### Crystals that contain indium: selection by band gap

Goal: among 12 crystals that contain indium, find one with a band gap of 1.354 eV, within 0.100 eV. Band gap is calculated one candidate at a time with HSEsol in the unnamed plane-wave code. These calculations start from structures relaxed with PBE. Candidates with their known mean atomic mass:

| candidate | mean atomic mass (u) |
|---|---|
| ScAlIn4N6 (Cm) | 51 |
| YInO3 (R32) | 50 |
| Ga3In2N5 (R-3m) | 51 |
| Ga2InCuO4 (P-6m2) | 48 |
| LiGaInCuO4 (P3m1) | 40 |
| GaInCu2O4 (P-3m1) | 47 |
| In2CuO4 (spinel) | 51 |
| InMo3Te3 (P6_3/m) | 112 |
| Al3InN4 (P3m1) | 31 |
| GaInAs2 (P-4m2) | 84 |
| AlGaIn2N4 (P3m1) | 48 |
| ZnAlInO4 (R3m) | 39 |

Guide for the selection: in earlier results for crystals that contain indium, mean atomic masses and band gaps mostly move in opposite directions.

Starting point Al3InN4, result 2.438 eV. The result is above target, so YInO3, with a higher mean atomic mass of 50 u, is next. It gives 3.912 eV. YInO3 moves away from the target despite its mean atomic mass. The rule of thumb is only rough. Result too high. Next candidate GaInAs2, mean atomic mass 84 u, higher than before. Result 0.278 eV. The result is below target, so Ga3In2N5, with a lower mean atomic mass of 51 u, is next. It gives 1.346 eV. This crystal is the one the search was looking for.